### Matching a target formation energy within a set of crystals of space group Cmce

Among 11 crystals of space group Cmce, one with a formation energy of -0.775 eV/atom ± 0.070 eV/atom is sought. Each candidate is calculated in turn, using PBE+U in VASP.

For each candidate the mean atomic mass is known in advance:

```json
[
  {"candidate": "KBaMnO3", "mean atomic mass (u)": 46.56},
  {"candidate": "Sr4Co2O7", "mean atomic mass (u)": 44.64},
  {"candidate": "RbBaVO3", "mean atomic mass (u)": 53.62},
  {"candidate": "EuAuAs2", "mean atomic mass (u)": 124.69},
  {"candidate": "Gd5Ge2Sn2", "mean atomic mass (u)": 129.88},
  {"candidate": "Mn2Cd4O7", "mean atomic mass (u)": 51.65},
  {"candidate": "Sr2NiBi2O6", "mean atomic mass (u)": 67.99},
  {"candidate": "KCaCrO3", "mean atomic mass (u)": 29.86},
  {"candidate": "KSrCoO3", "mean atomic mass (u)": 38.94},
  {"candidate": "RbBaNiO3", "mean atomic mass (u)": 54.91},
  {"candidate": "Sr2VSn2O6", "mean atomic mass (u)": 50.87}
]
```

The choice relies on earlier results for crystals of space group Cmce: where the mean atomic mass is higher, the formation energy is mostly higher.

Starting with Mn2Cd4O7, the calculation gives -1.519 eV/atom. That is too low. Next comes a crystal with a higher mean atomic mass: Sr2NiBi2O6, at 67.99 u. It gives -2.026 eV/atom. Sr2NiBi2O6 moves the value away from the target. The rule of thumb fails here, and mean atomic mass is not the only factor. The search continues. Being below the target, this calls for a higher mean atomic mass. The next candidate is therefore Gd5Ge2Sn2, whose mean atomic mass of 129.88 u leads to -0.747 eV/atom. This crystal matches the target of -0.775 eV/atom. The search ends after three runs.